Choosing the pressure for TiNi2RuSi8 (P2/m) to reach a set volume per atom

For TiNi2RuSi8 (P2/m), the aim is a volume per atom of 13.729 Å³ within 0.030 Å³. The pressure is varied, and each setting is calculated with PBEsol in CP2K 2026.2. Only the settings 0, 2, 4 and 6 GPa were available for the runs.

At 0 GPa, the starting point, the result is 14.261 Å³. Because pressure lowers the volume per atom, a result that is too high tells us which side of the range to try next. We therefore choose 4 GPa and obtain 13.907 Å³. Drawing a straight line through the two most recent points gives roughly 6.0 GPa for the target. The closest setting we can use is 6 GPa, and it yields 13.746 Å³. The search is therefore complete after three runs.